Goal: a volume per atom of 14.8 Å³ for ZrNb3Al2C2 (P3m1), within 0.1 Å³, by choice of pressure. The runs are done with MACE-MPA-0 in MACE. The choice of settings is limited to 0, 1.5, 3 and 6 GPa.

The search begins at 0 GPa, with a result of 15.4 Å³. The value so far is too high. Since pressure lowers the volume per atom, the next run uses 3 GPa. It gives 15.1 Å³. A straight line through the last two runs reaches the target at about 6.0 GPa. The nearest available setting is 6 GPa, which gives 14.8 Å³. The result lies within the tolerance, and the target of 14.8 Å³ is met after three runs.